Which of 14 films with (001) faces has an ionisation energy of 5.6 eV, within 0.2 eV? Calculations with r2SCAN in VASP answer this, one candidate at a time. All structures had first been relaxed with PBE, and the present calculations were carried out on these relaxed structures. The band gap of each candidate is already known from earlier calculations and is listed in the following table.

| candidate | crystal structure | film | band gap (eV) |
|---|---|---|---|
| YNbO4(001) | P2/c | 10.6 Å | 3.81 |
| CdSb(001) | Pbca | 8.7 Å | 0.96 |
| Li2HIO(001) | Pnma | 9.9 Å | 4.37 |
| Sc2AlN3(001) | I4/mmm | 6.5 Å | 1.20 |
| TaAlO4(001) | C2/m | 6.2 Å | 4.79 |
| HfSi2O6(001) | – | 8 Å, Hf at the surface | 1.46 |
| Ta3N5(001) | Cmcm | 10.3 Å | 1.54 |
| SnO2(001) | Pbcn | 10.6 Å | 0.90 |
| HfO2(001) | I4_1/amd | 13.2 Å | 3.99 |
| Ge(001) | P4_32_12 | 8.9 Å, H-capped | 1.60 |
| MgGeO3(001) | C2/m | 11.9 Å | 3.15 |
| Si3Ge(001) | C2/m | 6.7 Å, H-capped | 1.90 |
| SnSe(001) | rock salt | 12.1 Å | 0.72 |
| LuN(001) | – | 10 Å, Lu at the surface | 0.73 |

For films with (001) faces, earlier results suggest a simple guide: a larger band gap usually comes with a higher ionisation energy. The choice of candidates follows this rule.

The first candidate is SnSe(001), whose ionisation energy comes out as 4.3 eV. Being too low, this points towards a larger band gap. The candidate Si3Ge(001), with a band gap of 1.90 eV, gives 5.3 eV. To raise the result, a crystal with a larger band gap is chosen, namely MgGeO3(001) at 3.15 eV, and it yields 7.5 eV. With the value of 5.3 eV for Si3Ge(001) as the nearest result, the search has reached its end. What has been computed so far, read together with the rule that shaped the search, requires a band gap between 1.90 eV and 3.15 eV. Among the candidates still untried, none has a band gap in that range.